# Control of volume per atom in MnZnTe2 (P4/mmm) by biaxial strain in the (010) plane

At which biaxial strain in the (010) plane does the volume per atom of MnZnTe2 (P4/mmm) come to 22.72 Å³, within 0.04 Å³? This question is addressed by PBEsol calculations performed with GPAW 26.7.0. The search is restricted to the discrete settings 0, +0.75, +1.5 and +2.25 %.

The search begins at 0 %, where the value is 22.41 Å³. The result to date is too low. It is established that stretching a crystal usually gives it more volume, so the search continues with +1.5 %, for which a value of 22.81 Å³ is obtained. As the target is enclosed by the runs at 0 % and +1.5 %, we proceed to +0.75 %, between them, and obtain 22.61 Å³. No admissible setting is found: +0.75 % and +1.5 % are neighbouring settings whose results bracket 22.72 Å³, but neither lies within the tolerance. The nearest result, 22.81 Å³, is obtained with +1.5 %, and a straight line between the two results reaches the target at about +1.16 %.